# Finding the pressure that gives Zn3AlInO6 (R3m) the wanted volume per atom

Problem: at which pressure does the volume per atom of Zn3AlInO6 (R3m) reach 11.902 Å³, to within 0.040 Å³? We answer this with PBEsol calculations in VASP 6.6.1. Keep in mind that calculations are available only at 0, 2.5, 5, 7.5 and 10 GPa, so the answer has to be one of these settings.

We start at 7.5 GPa and obtain 11.349 Å³.

So far the result is too low. Recall that pressure lowers the volume per atom. Following that, we try 5 GPa next and obtain 11.526 Å³.

A linear estimate from the last two points puts the target near -0.3 GPa. We take the closest setting, 0 GPa, and obtain 11.909 Å³.

This meets the target of 11.902 Å³ within the tolerance, so no further runs are needed.